**Search over strain along [010] under uniaxial stress for a chosen band gap of Si2Ge3PbN8 (Pm)**

Goal: find the strain along [010] under uniaxial stress that brings the band gap of Si2Ge3PbN8 (Pm) to 1.021 eV, give or take 0.009 eV. Method: PBE, code: GPAW. Only -3.6, -2.4, -1.2 and 0 % are available as settings for a run.

At 0 % the result is 1.204 eV. With the first run at an end of the range and its value too high, there is just one side left to search. Next in line is -1.2 %, giving 1.154 eV. From the last two runs, a straight line predicts the target at roughly -4.4 %. The nearest setting on offer is -3.6 %. It yields 1.015 eV. The result lies within the tolerance, and we stop the search at this point.

The table below collects every run mentioned so far, kept in the order it was carried out.

| strain (%) | band gap (eV) |
|---|---|
| 0 | 1.204 |
| -1.2 | 1.154 |
| -3.6 | 1.015 |